The band gap of In2SeS (P-3m1) is to be brought to 0.579 eV, within 0.010 eV, by choosing the biaxial strain in the (0001) plane. Calculations use PBE+D3(BJ) in GPAW 26.7.0. Only the settings -0.5, 0, +0.5 and +1 % are available for calculation.

A first calculation at −0.5 % gives 0.671 eV.
A value that is too high at the end of the range leaves only one direction open. This was the case for the first run. The next run used 0 %. The calculation gave 0.585 eV.
The target is met within the tolerance. The search ends with this run.